### Screening crystals that contain vanadium for a chosen formation energy

Task: find which of 10 crystals that contain vanadium had a formation energy of -0.417 eV/atom, within 0.080 eV/atom. The formation energy was calculated with PBEsol in CP2K 2026.2, one candidate at a time.

Known from previous calculations, the mean nearest-neighbour distance of the candidates was as follows.

```
candidate          mean nearest-neighbour distance (Å)
Ba2VInO6 (Fm-3m)                                 2.121
VMoSi3Ge (Amm2)                                  2.582
VSbO4 (P4/nbm)                                   1.857
TaVSiC (R3m)                                     2.207
VW2MoSi8 (Cmmm)                                  2.582
HfTi2VSi8 (C222)                                 2.512
LiVS2 (C2/m)                                     2.431
BaSrVGaO6 (F-43m)                                2.083
Ta2VN3 (P3)                                      2.017
Ti2TaVSi8 (C222)                                 2.506
```

Earlier results for crystals that contain vanadium showed that those with a larger mean nearest-neighbour distance mostly had a higher formation energy. This guided the choice of candidates.

Started with Ti2TaVSi8, which gave -0.635 eV/atom. To bring the value up toward the target, a larger mean nearest-neighbour distance was tried: VMoSi3Ge, at 2.582 Å, which gave -0.447 eV/atom. The value fell within the tolerance, so the search ended with this crystal.